## Picking one of the crystals that contain copper by its volume per atom

Which of 12 crystals that contain copper has a volume per atom of 11.5 Å³, give or take 0.5 Å³? To answer this, we calculate the volume per atom of one candidate after another, using SevenNet-l3i5 in SevenNet 0.13.0.

For each candidate we already know the mean atomic mass, as listed below.

| candidate | mean atomic mass (u) |
|---|---|
| MgScCu2 (Heusler) | 49 |
| MgCuO2 (P-6m2) | 30 |
| ZrCuP (P-62m) | 62 |
| In5CuSe8 (F-43m) | 91 |
| GaCuSe2 (P3m1) | 73 |
| NiCu2PdSn4 (P-3m1) | 96 |
| CoCu5Sn6 (R-3) | 91 |
| Al6CoCu2Ag (P3m1) | 46 |
| SrCuO2 (P4/mmm) | 46 |
| BaCuRuAs2 (I-4m2) | 90 |
| CuCrO2 (R-3m) | 37 |
| InCuO2 (R-3m) | 53 |

Earlier results for crystals that contain copper show that those with a higher mean atomic mass mostly have a larger volume per atom, and we use this to guide the choice of candidates.

We start with NiCu2PdSn4, whose volume per atom comes out as 19.0 Å³. The result lies above the target. Following the rule of thumb, we pick a crystal whose mean atomic mass is lower, namely ZrCuP (62 u), and obtain 15.2 Å³. Since we are above the target, the next candidate should have a lower mean atomic mass. We choose SrCuO2, whose mean atomic mass is 46 u, and get 13.6 Å³. Because the value is above the target, we look for a lower mean atomic mass and take CuCrO2 (37 u). Its result is 11.5 Å³. This is the crystal we wanted, found after four runs.